For W6Mo (C2/m), we look for the pressure that gives a lattice parameter b of 4.41 Å within 0.01 Å. Each run is a calculation with WC in SIESTA. Runs are available at 0, 3, 6 and 12 GPa and at no other settings.

The run at 0 GPa serves as a starting point and gives 4.46 Å. Because the current value is too high and pressure usually shortens the lattice parameters, the setting is moved accordingly. The run at 3 GPa gives 4.45 Å. The last two runs suggest, by a linear estimate, a setting of about 15.0 GPa. The closest one available is 12 GPa, and it yields 4.41 Å. The result falls within the tolerance, and the search stops after three runs.